# WMoO4 (Cm): reaching a set lattice parameter a by adjusting pressure

My target is a lattice parameter a of 9.6346 Å for WMoO4 (Cm), with a tolerance of 0.0200 Å. I vary the pressure and calculate each setting with PBE+D3(BJ) in GPAW 26.7.0. I have set up calculations at 0, 1.5, 3 and 4.5 GPa only. Settings between these values are not possible.

My first calculation was at 0 GPa. The result is 10.0963 Å. The value so far was too high. Since pressure usually shortens the lattice parameters, I moved to 1.5 GPa, on the side this points to, and obtained 9.8915 Å. On a linear estimate through the last two runs, the target lies at about 3.4 GPa. I used 3 GPa, the nearest available, and obtained 9.7409 Å. The linear estimate from the last two runs is about 4.1 GPa. At 4.5 GPa, the nearest setting I can use, the result is 9.6235 Å. That is close enough to the target of 9.6346 Å, and the search ends here.